# Progress on matching a set density of states near the Fermi level among crystals that contain rhenium

Using r2SCAN in VASP, we searched among 11 crystals that contain rhenium for one whose density of states near the Fermi level is 0.457 states/eV per atom, allowing a deviation of 0.020 states/eV per atom, and calculated the candidates one by one. We took the crystal structures as relaxed earlier with PBEsol.

For each candidate we already had the mean atomic mass, as shown in the following table.

| candidate | structure | mean atomic mass (u) |
|---|---|---|
| Sr2TiReO6 | Fm-3m | 50.53 |
| ReWO6 | P4/mmm | 58.26 |
| ScTaV2Re2 | Imm2 | 116.70 |
| HfVRe | Imma | 138.55 |
| TiVRe | Imma | 95.01 |
| Sr2VReO6 | Fm-3m | 50.84 |
| CaReBiSb | I4/mmm | 139.26 |
| YReSi | P4/nmm | 101.07 |
| ZrVRe | Imma | 109.46 |
| Re7W | Pmmm | 185.91 |
| RuRe | CsCl type | 143.64 |

Within crystals that contain rhenium, earlier results show the mean atomic mass and the density of states near the Fermi level rising together for the most part, with a higher mean atomic mass mostly meaning a higher density of states near the Fermi level, and this informed the order of the search. Our starting point was Sr2VReO6, for which the calculation gave 0.410 states/eV per atom. The result was too low. We therefore chose a candidate with a higher mean atomic mass, ReWO6 with 58.26 u, and obtained 0.168 states/eV per atom. The result for ReWO6 moved away from the target, contrary to the rule of thumb, so the mean atomic mass is evidently not all that counts. We continued the search from there. Since the value lay below the target, the next candidate was YReSi, which has a higher mean atomic mass of 101.07 u, and its calculation returned 0.763 states/eV per atom. A straight line through the last two results puts the target at a mean atomic mass of about 79.05 u. Of the remaining candidates, TiVRe comes nearest with 95.01 u, and it gave 0.442 states/eV per atom. With this result the sought crystal had been found, and no further candidates were examined.